# Biaxial strain in the (001) plane as a handle on the mean nearest-neighbour distance of KLaZr2O6 (Pmma)

At which biaxial strain in the (001) plane does the mean nearest-neighbour distance of KLaZr2O6 (Pmma) come to 2.177 Å, within 0.001 Å? Calculations with PBE in VASP 6.6.1 answer this. You may choose from -1.5, -0.75, 0, +0.75 and +1.5 %, and no other settings are possible.

A first calculation at −0.75 % yields 2.184 Å. So far the result is too high, and it is known that stretching a crystal usually moves its atoms apart. The search therefore continues with −1.5 % and obtains 2.177 Å. With this, the result is within the tolerance and we stop after two runs.